In this example, runs with PET-OMAD-S in UPET are made at different settings of share of Hg replaced by Zn until the lattice parameter c of Hg3SeS2 (Cm) lies within 0.0200 Å of 7.0405 Å. For this question, the available settings are 0, 33.3, 50, 83.3 and 100 % only.

The search starts at 100 %. The result there is 6.6743 Å. Since the first run sat at the end of the available range and fell short of the target, the remaining candidates all lie on one side. 83.3 % is taken next and yields 6.7746 Å. A straight line through the last two points puts the target near 39 %. We run at 33.3 %, the nearest available setting, and obtain 7.0538 Å. This agrees with the target of 7.0405 Å to within the tolerance, which ends the search after three runs.